This entry records a search among 8 crystals that contain selenium for one with a formation energy of −0.158 eV/atom, within 0.030 eV/atom. Candidates are calculated one after another with PBE+D3(BJ), using VASP.

The candidates and their volume per atom, taken from earlier calculations, are shown below.

| candidate | structure | volume per atom (Å³) |
|---|---|---|
| Sb2TeSe | P3m1 | 28.965 |
| Ta2GaBiSe8 | P2 | 24.619 |
| TiPtTe2Se2 | Pm | 22.741 |
| Ti2Mo2SeS7 | P3m1 | 18.091 |
| HfVSe3S | Pm | 20.808 |
| TiSnTe2Se2 | Pm | 26.666 |
| Tl8TeSe4S3 | P3m1 | 30.866 |
| Ti4Te3Se3S2 | P3m1 | 22.284 |

For crystals that contain selenium, previous results suggest that the formation energy is mostly higher when the volume per atom is larger, and the candidates are chosen with this in mind. First, Ta2GaBiSe8 is calculated: −0.514 eV/atom. Too low, so Sb2TeSe is chosen next for its larger volume per atom of 28.965 Å³. Its result is −0.161 eV/atom. That matches the target of −0.158 eV/atom, and the search stops after two runs.